This memo reports a search among 11 crystals of space group C2/c for one with a band gap of 1.409 eV, to within 0.200 eV. Candidates are calculated one after another with r2SCAN using VASP. Prior to the calculations, each structure was relaxed with PBEsol.

Listed below is the mean atomic mass of each candidate, known in advance.

| candidate | mean atomic mass (u) |
|---|---|
| FeP4 | 35.95 |
| K2HfF6 | 41.19 |
| Cs3Bi2 | 163.34 |
| K3Bi2 | 107.05 |
| CsReN2F2 | 64.19 |
| FeHO2 | 22.21 |
| Ta2O5 | 63.13 |
| Rb3Bi2 | 134.87 |
| NaAlSi2O6 | 20.21 |
| GdNbSe4 | 94.34 |
| Na3Bi2 | 97.39 |

Guided by earlier results for crystals of space group C2/c, where a higher mean atomic mass mostly came with a smaller band gap, the search picks candidates accordingly.

Run 1: FeP4, with 1.178 eV. Too low. Moving to a lower mean atomic mass, the next candidate is FeHO2 (22.21 u), which gives 1.322 eV. The crystal meets the requirement, so no further candidates are checked. Total: two runs.